Tuning the band gap of InB2N3 (Cmc2_1) through the biaxial strain in the (100) plane

The band gap of InB2N3 (Cmc2_1) should come to 2.555 eV, within 0.040 eV. Runs with PBE0@PBE in GPAW search for the biaxial strain in the (100) plane that gives it. Before these calculations, the crystal structures had been relaxed with PBEsol. Runs are possible only at -1.5, -0.75, 0, +0.75 and +1.5 %.

Starting at 0 % gives 2.749 eV. Too high. One run gives no direction, so the second is at +0.75 %, giving 2.542 eV. With this result inside the tolerance, the search is complete.